**Share of S replaced by Te as a means to set the lattice parameter a of Mg2SeS (R-3m)**

The target is a lattice parameter a of 3.751 Å ± 0.010 Å for Mg2SeS (R-3m). The required share of S replaced by Te is found from PET-OMAD-S runs in UPET. The accessible settings are restricted to 0, 25, 50, 75 and 100 %.

A first calculation at 75 % yields 3.957 Å. The result lies above the target. To find the direction, we calculate at 100 % and obtain 4.009 Å. The direction was wrong. On the opposite side, at 50 %, the result is 3.898 Å. The step went the right way but not far enough, so 25 % follows. It gives 3.832 Å. The last step did not go far enough. The next run, at 0 %, gives 3.757 Å. This is within tolerance of the target, and no further runs are needed.